# Data on NbAlRu6 (P4/mmm): density versus biaxial strain in the (001) plane

This section follows a search for the biaxial strain in the (001) plane that brings the density of NbAlRu6 (P4/mmm) to 10.310 g/cm³, with a tolerance of 0.010 g/cm³, based on PET-OMat-S runs in UPET 0.3.1. Runs are available at 0, +1.2, +2.4 and +3.6 % and at no other settings, which means the setting in question can only be one of these.

At +1.2 %, the first value obtained is 10.387 g/cm³. It is known that stretching a crystal usually lowers its density. With the current value too high, this pointed the search toward +3.6 %, and the run there gave 10.243 g/cm³. From a straight line through the last two runs, the target should be reached at about +2.5 %. The next run is therefore made at +2.4 %, the nearest setting available, and gives 10.312 g/cm³. Since the value is within the tolerance, the search ends at this run, having used three runs in total.

The following table gathers these runs, ordered as they were performed.

| strain (%) | density (g/cm³) |
|---|---|
| 1.2 | 10.387 |
| 3.6 | 10.243 |
| 2.4 | 10.312 |